This search runs through 11 crystals that contain ruthenium, one calculation at a time, until one has a density of states near the Fermi level of 0.754 states/eV per atom, within 0.020 states/eV per atom. All calculations use PBEsol in VASP.

Previous calculations have established the mean nearest-neighbour distance of every candidate. These values are collected in the following table.

```
candidate      structure  mean nearest-neighbour distance (Å)
Ni2Ru2Si3Ge           Pm                                 2.35
IrRu3               R-3m                                 2.66
RuB2                Pmmn                                 1.93
Ta4Co4NiRu        P4/mmm                                 2.58
RuN          zinc blende                                 1.95
Co4Ru2WMo           Amm2                                 2.52
Ta2AlRu           I4/mmm                                 2.73
TiRuP              P-62m                                 2.44
Sr2ZrRuO6           Amm2                                 2.15
TiTa2Ru3          P4/mmm                                 2.68
ZnRuAs2              R3m                                 2.36
```

For crystals that contain ruthenium, earlier results suggest a useful rule: where the mean nearest-neighbour distance is larger, the density of states near the Fermi level is mostly higher too. This helps decide which candidate to try.

We start with Sr2ZrRuO6. Its density of states near the Fermi level is 0.416 states/eV per atom.

The result is below the target. Turning to a crystal with a larger mean nearest-neighbour distance, we pick Co4Ru2WMo (2.52 Å) and get 0.793 states/eV per atom.

Following a straight line through the latest pair of results gives a mean nearest-neighbour distance of about 2.48 Å. At 2.44 Å, TiRuP is the closest candidate left, and it gives 0.746 states/eV per atom.

This is close enough to the target of 0.754 states/eV per atom, so this crystal is the one the search was looking for, found after three runs.